The question addressed here is which biaxial strain in the (0001) plane gives ScGaO3 (R32) a minimum direct gap of 3.99 eV, to within 0.05 eV. Runs are carried out with vdW-DF-cx in VASP 6.6.1. Each structure had already been relaxed with PBE, and these calculations were performed on the resulting geometries. It should be borne in mind that the workflow permits runs at -2.4, -1.2, 0, +1.2 and +2.4 % alone.

The search begins at 0 %, where the value is 3.75 eV. Too low so far. A second run, needed to establish the direction, is made at -1.2 % and returns 3.98 eV. This is within tolerance of the target, so the search ends here.